## Locating a crystal with a set longitudinal speed of sound among crystals that contain sulfur

Of 12 crystals that contain sulfur, which reaches a longitudinal speed of sound of 7.4 km/s, within 0.2 km/s? Calculations with PBE in the unnamed plane-wave code answer this, one candidate at a time. Earlier calculations provide the volume per atom listed below for each candidate.

| candidate | structure | volume per atom (Å³) |
|---|---|---|
| Cd6TeSeS4 | C222 | 28.2 |
| ZrAs2S6 | P4_2/m | 29.2 |
| Zn3Hg3Te2Se3S | P31m | 28.2 |
| Nb2S5 | I4/mmm | 34.7 |
| Zn2Cd2SiGeS8 | C2/m | 20.4 |
| SnSeS | Imma | 26.3 |
| Sc2HgS4 | P-42m | 27.1 |
| KNaAu2S2 | Amm2 | 27.8 |
| CdCu3SeS3 | Amm2 | 20.2 |
| RuS2 | Pa-3 | 15.0 |
| Li2MgSiS4 | Pmn2_1 | 20.5 |
| ScBSO2 | Cc | 12.7 |

The choice is guided by earlier results for crystals that contain sulfur: a larger volume per atom usually comes with a lower longitudinal speed of sound. First candidate: CdCu3SeS3. Its longitudinal speed of sound comes out as 4.2 km/s. The value lies below the target, so ScBSO2 is chosen for its smaller volume per atom, 12.7 Å³. It yields 7.4 km/s. That is close enough to the target, and this crystal is the one looked for.